Target: an electron affinity of 3.399 eV, within 0.020 eV. Candidates: 9 films with (11-20) faces that contain sulfur. Method: r2SCAN in VASP 6.6.1, one calculation per candidate.

The table below shows each candidate's band gap, as found in earlier calculations.

```
candidate          crystal structure   film  band gap (eV)
Mg2Zn2SeS3(11-20)               P3m1  3.9 Å           3.61
Li2S(11-20)                 P6_3/mmc  9.7 Å           3.79
Zn3SeS2(11-20)                  P3m1  7.7 Å           2.80
CdZnS2(11-20)                   P3m1  3.9 Å           3.10
ZnS(11-20)                       R3m  3.8 Å           3.49
Cd5Te4S(11-20)                   R3m  4.5 Å           2.39
MgCdS2(11-20)                   P3m1  4.1 Å           3.40
ZnHgTeS(11-20)                  P3m1  6.5 Å           1.76
Mg2Hg2SeS3(11-20)                R3m  4.2 Å           2.85
```

In earlier results for films with (11-20) faces that contain sulfur, a smaller electron affinity mostly came with a larger band gap, so the band gap serves as a guide. Candidate one is MgCdS2(11-20), and it gives 3.311 eV. That is too low, so a crystal with a smaller band gap is next: CdZnS2(11-20), whose band gap is 3.10 eV. It gives 3.406 eV. That is a match, which ends the search after two runs.